The task was to find the biaxial strain in the (001) plane at which the volume per atom of Zn2SeS (P-4m2) reached 22.235 Å³, within 0.030 Å³. This was answered with calculations using PET-OMat-S in UPET 0.3.1. Runs could be carried out only at 0, +0.75, +1.5 and +2.25 %.

Starting at 0 %, the calculation returned 21.870 Å³. The result was too low, and it is known that stretching a crystal usually gives it more volume. The search therefore moved to +0.75 %, which gave 22.016 Å³. The last step went the right way but not far enough, so the next run was made further on, at +2.25 %. It gave 22.280 Å³. Since the target fell between the values at +0.75 % and +2.25 %, we chose +1.5 %, which lies between them, and obtained 22.153 Å³. The results for +1.5 % and +2.25 % lay on opposite sides of 22.235 Å³, and these two settings are next to each other in the list, so no further setting was left to try. Neither result was within the tolerance. The closest was +2.25 %, giving 22.280 Å³, and a straight-line estimate between them came to about +1.98 %.